Our goal was a refractive index of 1.891, within 0.005, for Rb2S (antifluorite). The question was which pressure gave this, and we found out by calculation with LDA in VASP. We restricted ourselves to 0, 2, 4, 6 and 8 GPa, because no calculations could be carried out at any other setting.

At 0 GPa, the first calculation gave 1.839. We had started at one end of the range, and the result there was already too low. Because no setting lay further out on that side, the search could only continue in the other direction. The next run used 4 GPa and returned 1.882. That step was in the right direction but too short, so we continued to 6 GPa. It gave 1.905. The search ended without a setting that worked. The target of 1.891 lay between the results for 4 GPa and 6 GPa, which were neighbours among the available settings, but neither result was within the tolerance. The closer one was 4 GPa, with 1.882. A straight line between the two results reached the target at about 4.8 GPa.

For reference, every run from the steps above is collected here in the order it was carried out.

| pressure (GPa) | long-wavelength refractive index |
|---|---|
| 0 | 1.839 |
| 4 | 1.882 |
| 6 | 1.905 |